# Finding the pressure that gives BaTi2PbO6 (Fm-3m) a chosen density

The density of BaTi2PbO6 (Fm-3m) should come to 7.780 g/cm³, within 0.030 g/cm³. The question is which pressure achieves this. Runs with PBEsol in Quantum ESPRESSO 7.5 are used to find out. Settings are fixed in advance. They are 0, 4, 8, 12 and 16 GPa, and runs are possible at these only.

The opening run uses 8 GPa. It yields 7.516 g/cm³.

The value so far is too low. It is known that pressure raises the density. The next setting is therefore 12 GPa. It gives 7.649 g/cm³.

The last two runs define a straight line. It meets the target near 15.9 GPa. The run is made at 16 GPa, the nearest setting, and gives 7.775 g/cm³.

This is within the tolerance. The search ends.